Search over pressure for a chosen lattice parameter b of SiGe2 (Imm2)

I want to know at which pressure the lattice parameter b of SiGe2 (Imm2) reaches 11.38 Å, within 0.02 Å. I answer this with LDA calculations in CP2K 2026.2. The available runs cover 0, 2, 4 and 8 GPa and nothing in between.

Starting at 4 GPa, I obtain 11.53 Å. With the value too high, I used what is known from physics: pressure usually shortens the lattice parameters. That pointed me to 8 GPa, and the run gave 11.39 Å. That is close enough, so no further runs were needed.